We have 8 crystals of space group R3m that contain nitrogen and want one with an effective hole mass of 0.35 mₑ, within 0.02 mₑ. The effective hole mass is calculated for one candidate at a time, with PBE using VASP 6.6.1. These calculations start from structures that had been relaxed with PBEsol, not with the method used for the values themselves.

The following table shows the band gap of the candidates, as found in earlier calculations.

```
candidate  band gap (eV)
SiGe4SnN8          1.637
YSc2In2N5          0.739
ScBN2              2.538
ScB4N5             1.369
InBN2              0.857
GaAlN2             2.692
ZrHf2N4            0.771
AlB4N5             2.692
```

Among crystals of space group R3m that contain nitrogen, earlier results show a general pattern: where the band gap is larger, the effective hole mass is mostly larger as well. This helps guide the search.

Our first choice is ScB4N5, and its effective hole mass turns out to be 0.76 mₑ. Too high. InBN2, with a smaller band gap of 0.857 eV, comes next. It yields 0.35 mₑ. Since the result lies within the tolerance of the target, this is the crystal we were searching for.